# Search over pressure for a chosen density of La2MnAlO6 (P4/mmm)

Question: at which pressure does the density of La2MnAlO6 (P4/mmm) reach 6.73 g/cm³, within 0.02 g/cm³? Answered with PBE calculations in the unnamed plane-wave code. The available settings are 0, 4, 8 and 12 GPa, and no runs can be made at other values.

Starting at 0 GPa, the result is 6.60 g/cm³. The value so far is too low. Since pressure raises the density, the next setting is 8 GPa, which gives 6.87 g/cm³. Drawing a straight line through the last two results gives about 3.9 GPa. 4 GPa is the nearest setting and yields 6.74 g/cm³. This meets the target within the tolerance, and no further runs are needed.

The runs described so far, in the order they were made:

| pressure (GPa) | density (g/cm³) |
|---|---|
| 0 | 6.60 |
| 8 | 6.87 |
| 4 | 6.74 |